**Finding the biaxial strain in the (0001) plane that gives Cd2SeS (R-3m) the mean nearest-neighbour distance we want**

Suppose we want the mean nearest-neighbour distance of Cd2SeS (R-3m) to be 2.754 Å, give or take 0.002 Å. What biaxial strain in the (0001) plane is needed? Calculations with PBE+D3, using CP2K, will tell us. Runs are possible at -1.6, -0.8, 0, +0.8 and +1.6 %, and at no other settings in between or beyond these.

The first run, at 0 %, gives 2.772 Å.

At the moment the value is too high. It helps to recall that stretching a crystal usually moves its atoms apart. Following this, we choose −1.6 %, and the result is 2.754 Å. This is within the tolerance, so the search ends here.